Finding the strain along [110] under uniaxial stress that gives LaAlO3 (cubic perovskite) the wanted volume per atom

For LaAlO3 (cubic perovskite), we look for the strain along [110] under uniaxial stress at which the volume per atom comes to 11.00 Å³, allowing 0.01 Å³ either way. We use MACE-MPA-0+D3(BJ) in MACE 0.3.16 for each calculation. We can only run the calculations at the following settings: 0, +1, +2 and +3 %. Values in between are not available.

For a start, we try 0 %, which gives 10.88 Å³. Our result is too low, so we need to move the setting. We know that stretching a crystal usually gives it more volume. That points us to +1 %, which gives 10.94 Å³. A linear estimate based on the last two runs points to about +2.0 %. At +2 %, the nearest available setting, the result is 11.00 Å³. This result is within the tolerance, and we are done after three runs.